### The pressure at which CsCl (CsCl type) reaches a target minimum direct gap

At which pressure does the minimum direct gap of CsCl (CsCl type) come to 5.103 eV, within 0.007 eV? We determine this with WC in Elk. We use crystal structures that were relaxed beforehand with PBEsol. The available settings are 0, 0.5, 1, 1.5 and 2 GPa, and no others.

At 0 GPa, the first run yields 5.243 eV. A first result above the target at the outermost setting leaves only one direction open. The search therefore turns to 0.5 GPa and finds 5.215 eV.

The last two runs, joined by a straight line, point to about 2.50 GPa. At 2 GPa, the nearest available setting, the result is 5.103 eV. With this value inside the tolerance, no further run is needed.